Tuning AlCu (C2/m) to a wanted distance to the site's neighbours by varying the share of Al replaced by Hg

We want the share of Al replaced by Hg at which AlCu (C2/m) has a distance to the site's neighbours of 2.7550 Å, give or take 0.0040 Å. The runs below use r2SCAN in the unnamed plane-wave code. The choice is limited to 0, 5, 10 and 20 %, so any answer has to be one of those.

A first calculation at 5 % comes out at 2.7475 Å. This falls short of the target. To find out which way to move, the next run is at 0 %, and it comes out at 2.6687 Å. The result moved away from the target, so I went the other way, to 10 %, which gives 2.7574 Å. That meets the target within the tolerance, and the search ends here.

Below is a summary of every calculation mentioned above, listed in the order it was done.

| share replaced (%) | mean distance to neighbours (Å) |
|---|---|
| 5 | 2.7475 |
| 0 | 2.6687 |
| 10 | 2.7574 |